Choosing among crystals that contain sodium by mean nearest-neighbour distance

Using UPET with PET-MAD-S 1.6, we calculate the mean nearest-neighbour distance of 13 crystals that contain sodium, one at a time, looking for a value of 2.111 Å within 0.030 Å.

Each candidate is listed below together with its mean atomic mass, which is known in advance.

```
candidate     structure  mean atomic mass (u)
Na2IF              R-3m                  48.0
NaLaMoO5         P4/nmm                  42.2
NaY2CuS4           Cmcm                  49.1
NaAu2          P6_3/mmc                 139.0
Na3SI             Pm-3m                  45.6
Na2SrSiS4           I-4                  36.2
NaAgCl2            R-3m                  50.4
NaLi2F3          I4/mmm                  15.6
NaScHf2O6          Pmm2                  52.1
NaReS4         I4_1/amd                  56.2
Na4Ag4Te2SeS       I4mm                  74.1
Na2CuSbI6          P4/m                  99.3
NaAuS2         I4_1/amd                  71.0
```

In earlier results for crystals that contain sodium, crystals with a higher mean atomic mass have usually had a larger mean nearest-neighbour distance. The search makes use of this trend.

Our first candidate, NaY2CuS4, gives 2.556 Å. To bring the value down, we pick a crystal with a lower mean atomic mass: NaLi2F3, at 15.6 u. This gives 1.987 Å. The last two results, joined by a straight line, point to a mean atomic mass near 22.9 u. We therefore try Na2SrSiS4 (36.2 u), the nearest remaining candidate, and obtain 2.418 Å. Over three runs, no crystal matched. Taking the results and the search rule together, the mean atomic mass of the crystal sought ought to lie between 15.6 u and 36.2 u. No candidate left untried has a value in that range, so the search ends here. The best result was 1.987 Å, for NaLi2F3.